Using UPET and PET-MAD-S 1.6+D3(BJ), we search for the strain along [1-100] under uniaxial stress at which MoS2 (R3m) reaches a transverse strain of −0.392 % within 0.040 %. Calculations are available only at the following settings: -2, -1, +1 and +2 %.

To start, we try +1 %, which gives −0.183 %. The value so far is too high. Because a crystal that is stretched in one direction usually shrinks across it, the next setting should lie on the side this indicates, so we try +2 %. It gives −0.373 %. That value lies close enough to the target of −0.392 %, and the search stops after two runs.